The question here is what strain along [001] under uniaxial stress brings the density of Co2MoB4 (Immm) to 7.79 g/cm³, within 0.01 g/cm³. Runs with LDA in CP2K are used to find it. Within this data set, results can only be looked up at -3, -2, -1 and 0 %.

At 0 %, the first calculation gives 7.75 g/cm³.

The current value is too low, and stretching a crystal usually lowers its density. The search therefore moves to -2 %, which gives 7.83 g/cm³.

Following a straight line through the two most recent runs, the target would be met at roughly -1.0 %. At -1 %, the nearest setting, the result is 7.79 g/cm³.

This meets the target of 7.79 g/cm³ within the tolerance. The search took three runs in total.